We seek the pressure at which the lattice parameter c of Ga3B2Sb2P3 (R3m) equals 46.686 Å to within 0.050 Å. The calculations use PBE as implemented in VASP. Runs are limited to 0, 2, 4 and 8 GPa, and no intermediate settings are available.

We begin at 0 GPa, which gives 47.668 Å. So far the value is too high. It is known that pressure usually shortens the lattice parameters. The search therefore moves to 2 GPa, which gives 47.400 Å. A linear estimate from the last two results places the target near 7.3 GPa. We therefore run at 8 GPa, the closest available setting, and obtain 46.684 Å. With this, the target of 46.686 Å is met within the tolerance, and the search stops here.